Which of the crystals of space group Cm that contain arsenic has the desired effective hole mass?

Calculations with PBE in SIESTA are used to identify which of 10 crystals of space group Cm that contain arsenic reaches an effective hole mass of 0.18 mₑ, within 0.01 mₑ, by taking the candidates one at a time.

Each candidate's band gap is available from earlier calculations, and the table that follows sets these values side by side.

| candidate | band gap (eV) |
|---|---|
| Al2In3As5 | 0.37 |
| Al5InAs3P3 | 1.24 |
| Al4In3As6P | 0.85 |
| Al2In3As2P3 | 0.90 |
| Al8AsP7 | 1.48 |
| AlGaInAs3 | 0.35 |
| Al4Sb3As | 0.78 |
| Al3GaSb3As | 0.33 |
| Al5SbAs3P3 | 0.40 |
| Ga7InAs3P5 | 0.90 |

Among crystals of space group Cm that contain arsenic, a larger band gap has mostly gone together with a larger effective hole mass in earlier results, and the search uses this to decide which candidate to try. Our first calculation is for AlGaInAs3, and it returns an effective hole mass of 0.07 mₑ. Being below the target, the result points toward a larger band gap, so we calculate Al4Sb3As (0.78 eV) and find 0.18 mₑ. With that, the search is over, since this crystal matches the target within the tolerance after two runs.